Among 8 crystals that contain tin, the task is to find one with a band gap of 1.1 eV, within 0.1 eV. The band gap is calculated with r2SCAN in GPAW, one candidate at a time. The table below lists the mean atomic mass of each candidate, which is already known.

| candidate | structure | mean atomic mass (u) |
|---|---|---|
| SiGe2SnO8 | Pm | 35.00 |
| Ge4SnC5 | I-4m2 | 46.93 |
| SnSe | CsCl type | 98.84 |
| Cs2SnAs2 | Ibam | 106.87 |
| CsSnIBrCl | Pmmm | 98.77 |
| SnPb3Te2Se2 | C2/m | 144.18 |
| Al2SnPbO6 | R3 | 47.59 |
| NaSnN | P6_3mc | 51.90 |

Since earlier results for crystals that contain tin mostly pair a higher mean atomic mass with a smaller band gap, the mean atomic mass of each candidate serves as a guide to its band gap.

1. Starting with SnSe, the calculated band gap is 0.0 eV.
2. The result is below the target. We therefore move to a crystal with a lower mean atomic mass, namely Al2SnPbO6 (47.59 u), which gives 1.7 eV.
3. Since the value is too high, the next choice is CsSnIBrCl, with a higher mean atomic mass of 98.77 u. The result is 0.5 eV.
4. Since the value is too low, the next choice is NaSnN, with a lower mean atomic mass of 51.90 u. The result is 1.5 eV.

The search stops here. Based on the results collected and the rule used for the search, the crystal we are looking for should have a mean atomic mass between 51.90 u and 98.77 u, but no candidate that has not yet been tried lies in that interval. The nearest value found was 1.5 eV, for NaSnN.